The question is which biaxial strain in the (0001) plane brings the density of GaAlP2 (P3m1) to 3.14 g/cm³, within 0.01 g/cm³. It is answered with rev-vdW-DF2 in VASP 6.6.1. The data set covers -2, -1, 0, +1 and +2 % and no other settings.

Run 1 is at 0 %. The result is 3.19 g/cm³. So far the result is too high. We know that stretching a crystal usually lowers its density. This points to +1 %, which gives 3.14 g/cm³. The target is met within the tolerance. The search ends after two runs.